The question is which of 9 crystals of space group P3m1 that contain nitrogen has a bulk modulus of 115.8 GPa, within 7.0 GPa. The bulk modulus is calculated with PBEsol in the unnamed plane-wave code, one candidate at a time.

Values of the formation energy from earlier calculations are available for all candidates and are given in the table.

| candidate | formation energy (eV/atom) |
|---|---|
| Hf2NbCN2 | -1.445 |
| YGaInN3 | -0.534 |
| ZrNb2CN2 | -1.187 |
| TiTaN | -1.257 |
| Ga3AsPN | -0.172 |
| GaIn3N4 | -0.089 |
| Ta3NbN2 | -0.942 |
| HfCuN2 | -0.680 |
| Al3PN2 | -0.870 |

The choice was guided by earlier results for crystals of space group P3m1 that contain nitrogen, in which a higher formation energy usually accompanied a lower bulk modulus.

The initial candidate, HfCuN2, has a calculated bulk modulus of 204.1 GPa. The value being too high, the search turns to Ga3AsPN, which has a higher formation energy (-0.172 eV/atom). Its calculated value is 90.7 GPa. Since the value falls short of the target, the next candidate is YGaInN3, whose formation energy is lower at -0.534 eV/atom. Its result is 182.1 GPa. The search ended without a match. Taken together, the results and the rule that guided the search place the sought crystal at a formation energy between -0.534 eV/atom and -0.172 eV/atom, yet none of the remaining candidates falls within that interval. The closest value obtained was that of Ga3AsPN, at 90.7 GPa.